A screen of crystals of space group R3m that contain chlorine for a chosen band gap

We search 13 crystals of space group R3m that contain chlorine for a band gap of 3.645 eV, within 0.200 eV, and calculate the band gap for one candidate at a time with HSE06@PBE in GPAW. Before these calculations, we relax the crystal structures with PBEsol.

For every candidate, the mean atomic mass is already known. The table shows these values.

```
candidate       mean atomic mass (u)
Cs4NaLiGa2Cl12                 56.32
KClO3                          24.51
Sr2ClF3                        44.61
NaAgCl2                        50.44
Rb2SeI3Cl3                     81.88
Rb2TeBr3Cl3                    71.62
RbLaAsCl                       83.69
NaAgBrCl                       61.55
Cs2SiI3Cl3                     86.77
KSe3Cl                         62.29
CsPbCl3                        89.29
Pb2ClF3                        84.47
CsSe3Cl                        81.05
```

Among crystals of space group R3m that contain chlorine, a higher mean atomic mass mostly goes with a smaller band gap, according to earlier results. This guides which candidate I pick next.

We start with RbLaAsCl, whose band gap comes out at 2.614 eV. With the result below the target, we turn to a lower mean atomic mass. The candidate Rb2TeBr3Cl3 has a mean atomic mass of 71.62 u and gives 2.877 eV. This is below the target, so we pick a crystal with a lower mean atomic mass next: KSe3Cl, with a mean atomic mass of 62.29 u. It gives 1.673 eV. The rule of thumb fails for KSe3Cl, whose result lies further from the target. Clearly the mean atomic mass does not tell the whole story, and the search goes on. To raise the result, we look for a crystal with a lower mean atomic mass. NaAgCl2, at 50.44 u, gives 3.540 eV. That is close enough to 3.645 eV, and the search ends with this crystal.